### A target density among crystals of two elements

Which of the 12 crystals of two elements has a density of 10.6 g/cm³, within 0.5 g/cm³? We calculate the density of one candidate after another with PBEsol in VASP 6.6.1.

The following list gives the known mean atomic mass for all candidates.

| candidate | mean atomic mass (u) |
|---|---|
| GaAs (I-4m2) | 72 |
| MnO (wurtzite) | 35 |
| Rh3Ir (Cu3Au type) | 125 |
| RuW (WC type) | 142 |
| CdSe (P4_2/mmc) | 96 |
| WO2 (P4_2/mnm) | 72 |
| BiS (zinc blende) | 121 |
| TiO2 (R-3m) | 27 |
| BiN (NiAs type) | 111 |
| MoTe2 (P2_1/m) | 117 |
| GaIr (CsCl type) | 131 |
| GdCd (CsCl type) | 135 |

To decide which candidate to try, we rely on earlier results for crystals of two elements, in which those with a higher mean atomic mass mostly also have a higher density.

1. We start with GaIr and obtain a density of 15.8 g/cm³.
2. The result is too high, so we pick CdSe, which has a lower mean atomic mass of 96 u. Its calculation gives 5.5 g/cm³.
3. A linear estimate based on the last two results gives a mean atomic mass of about 113 u, and BiN, with 111 u, is closest among the remaining candidates. Its result is 11.1 g/cm³.

This is the crystal we were looking for, so the search ends here after three runs.